**Lattice parameter a of Al3GaSb4 (P-43m) as a function of pressure**

The question addressed here is which pressure gives Al3GaSb4 (P-43m) a lattice parameter a of 6.0209 Å, with a tolerance of 0.0100 Å. The answer is obtained from PET-OMat-S calculations in UPET 0.3.1. The set of admissible settings is restricted to 0, 1.5, 3 and 6 GPa.

At 0 GPa, the starting point, the calculation returns 6.2283 Å.

At this stage the result is too high. It is known that pressure usually shortens the lattice parameters. The search therefore moves to 3 GPa, where the calculated value is 6.1142 Å.

Fitting a straight line to the two most recent runs gives an estimate of about 5.5 GPa. The nearest setting that can be used is 6 GPa, where the result is 6.0245 Å.

This result is within the tolerance, and the search ends after three runs.